Search among sheets that contain tellurium for a specified value of the electron affinity

The task is to identify which of 10 sheets that contain tellurium has an electron affinity of 3.78 eV within 0.04 eV. Candidates are calculated one after another with r2SCAN+rVV10, using VASP. Prior to these calculations, all structures had been relaxed with PBE. The band gap of each candidate, known from earlier calculations, is listed in the following table.

| candidate | band gap (eV) |
|---|---|
| Sc3SbTe6 | 0.815 |
| Sb2Te3 | 0.912 |
| ScSb3Te6 | 0.887 |
| Sc2Te3 | 0.912 |
| Ge4Te3Se | 0.939 |
| ScBiSb2Te4Se2 | 1.103 |
| ScSbTe2Se | 0.666 |
| BiSb3Te6 | 0.935 |
| BiSbTe2Se | 0.896 |
| WMoTe4 | 1.160 |

Earlier results for sheets that contain tellurium show that those with a larger band gap mostly have a smaller electron affinity. This was used to guide the choice of candidates.

1. The search is started with Sb2Te3, which gives 4.32 eV.
2. Since the value is too high, the search moves to a larger band gap. For ScBiSb2Te4Se2, with 1.103 eV, 4.35 eV is obtained.
3. The rule of thumb is not followed by ScBiSb2Te4Se2, whose result moved away from the target. Factors other than the band gap therefore play a role, and the search is continued. With the result above the target, WMoTe4 is selected next for its larger band gap of 1.160 eV. This yields 3.80 eV.

This is within the tolerance of the target, 3.78 eV, and this crystal is therefore identified as the one sought. The search ended after three runs.